# Required strain along [110] under uniaxial stress for a target transverse strain in SiGeSn2 (P-4m2)

This memo tracks a search on SiGeSn2 (P-4m2). The strain along [110] under uniaxial stress is varied until the transverse strain is 0.33 % within 0.03 %. All runs use PBEsol in GPAW. Results can be obtained only for -1, -0.5, +0.5 and +1 %.

At +0.5 %, the first calculation gives -0.16 %. The value so far is too low. Since a crystal that is stretched in one direction usually shrinks across it, the next setting is -1 %. It gives 0.35 %. The result is close enough to 0.33 %. The search ends here, after two runs. For reference, interpolation puts exactly 0.33 % at about -0.941 %.